# Searching crystals of four elements for a given effective hole mass

Which crystal, of 12 crystals of four elements, reaches an effective hole mass of 4.1 mₑ, within 0.1 mₑ? Candidates are calculated singly with LDA in ABINIT. Structures had been relaxed with PBE before these calculations. From earlier calculations, the band gap is known for every candidate:

| candidate | band gap (eV) |
|---|---|
| BaSr2Ti3O9 (P3m1) | 2.174 |
| AlInAsP (Pmm2) | 0.693 |
| NaLiTa2O4 (P-3m1) | 1.546 |
| NaLiNb2O4 (P-3m1) | 1.463 |
| CsRbCl2O6 (R3m) | 5.249 |
| LiYSO (P3m1) | 1.987 |
| CsPbBr2Cl (P4/mmm) | 1.654 |
| RbMg2AgF6 (P4/mmm) | 2.851 |
| LiYSeO (P3m1) | 1.292 |
| ZrHfPb2O6 (P4mm) | 2.159 |
| BaSrHf2O6 (Fm-3m) | 3.537 |
| AlGa2AsP2 (P3m1) | 1.069 |

The choice is guided by earlier results for crystals of four elements: where the band gap is larger, the effective hole mass is mostly larger as well.

1. First: BaSrHf2O6. Result: 1.2 mₑ.
2. The last result is too low. A larger band gap points to CsRbCl2O6 (5.249 eV), which gives 4.1 mₑ.

The result lies within the tolerance, so this is the crystal being sought.